### Search over strain along [0001] under uniaxial stress for a set volume per atom of Zr3Hf4N7 (R-3m)

Target: a volume per atom of 11.889 Å³ for Zr3Hf4N7 (R-3m), within 0.004 Å³. To get there, the strain along [0001] under uniaxial stress is changed and each run is calculated in MACE with MACE-MPA-0. The available settings are -1, -0.5, 0, +0.5 and +1 %, and no others can be run.

Beginning with 0 %, the value comes out at 11.912 Å³. Stretching a crystal usually gives it more volume. With the value too high, that points to −1 % as the next setting. Result: 11.870 Å³. Straight-line estimate: −0.55 %. The run at −0.5 %, nearest to it, yields 11.891 Å³. This meets the target of 11.889 Å³. Search ends.